The search covers 13 crystals that contain germanium. The goal is a density of 10.24 g/cm³, within 0.30 g/cm³. Each candidate is calculated in turn with HSE06 in the unnamed code. Known beforehand is the mean atomic mass of every candidate:

| candidate | mean atomic mass (u) |
|---|---|
| In2GeTe (I-42d) | 107.47 |
| Mg2SiGeAs4 (I-4) | 56.13 |
| ZrTiSi2Ge2 (F222) | 56.75 |
| PdIrGe2 (P2_1/c) | 110.97 |
| Zn3SiGe2P6 (C2) | 46.28 |
| Cu2GeSe3 (Imm2) | 72.77 |
| V3GeS8 (Immm) | 40.16 |
| Zr2TiGeO8 (Cmm2) | 35.91 |
| V6GeSn (Pm-3) | 62.12 |
| ZrTi3Ni4Ge4 (P-43m) | 63.34 |
| Re3Ge (Pm-3n) | 157.81 |
| ZrPtGe2 (P4/nmm) | 107.89 |
| InAgGeSe4 (I-4) | 87.31 |

The candidates are crystals that contain germanium. In earlier results for such crystals, a higher mean atomic mass mostly went with a higher density. This rule guides the search.

1. The first calculation, for Mg2SiGeAs4, gives 3.87 g/cm³.
2. This is below the target. A candidate with a higher mean atomic mass is needed, and PdIrGe2 (110.97 u) is chosen. It gives 11.79 g/cm³.
3. By a straight line through the last two results, the target lies near a mean atomic mass of 100.24 u. In2GeTe comes closest among the rest (107.47 u) and gives 5.44 g/cm³.
4. The result lies below the target. Next is ZrPtGe2, with a higher mean atomic mass of 107.89 u. It gives 10.41 g/cm³.

This crystal meets the target of 10.24 g/cm³. The search stops here.